Target: a Young's modulus of 56 GPa, with a tolerance of 10 GPa, from a pool of 13 crystals of four elements. We calculate candidates one by one with PET-OMAD-S in UPET. Here is the volume per atom of each candidate, as found in earlier calculations.

```
candidate           volume per atom (Å³)
Li2TaPO6 (P4/m)                    9.489
MgSnSeS (R3m)                     22.074
Ta12Si2GeSn (Fm-3)                16.860
In4As2PN (Pm)                     23.875
MgZn2SeS2 (P3m1)                  21.288
Mg3Zn3TeS5 (P3m1)                 22.339
Zn4TeSe2S (P3m1)                  22.921
ZnCu2GeTe4 (I-42m)                26.779
LiGa2AgTe4 (I-4)                  29.557
W2MoS8O (Cmmm)                    25.865
Ti2Nb2C3N (I4/mmm)                10.364
GaCdPd10As2 (Pmmm)                15.471
Hg2Pb6Se5S3 (Pm)                  27.060
```

We can use what is known for crystals of four elements. In earlier results, those with a larger volume per atom mostly had a lower Young's modulus, so that is how we pick.

1. Starting with Zn4TeSe2S, we get 69 GPa.
2. Since that is too high, we choose In4As2PN, with a larger volume per atom of 23.875 Å³, and obtain 73 GPa.
3. In4As2PN broke the pattern and moved away from the target. Volume per atom is only a guide, and we continue the search. Since that is too high, we choose W2MoS8O, with a larger volume per atom of 25.865 Å³, and obtain 101 GPa.
4. W2MoS8O went the wrong way despite its volume per atom. So volume per atom alone does not decide it, and the search goes on. Since that is too high, we choose Hg2Pb6Se5S3, with a larger volume per atom of 27.060 Å³, and obtain 42 GPa.
5. Since that is too low, we choose ZnCu2GeTe4, with a smaller volume per atom of 26.779 Å³, and obtain 58 GPa.

The search stops with this crystal, since it is the one we were looking for.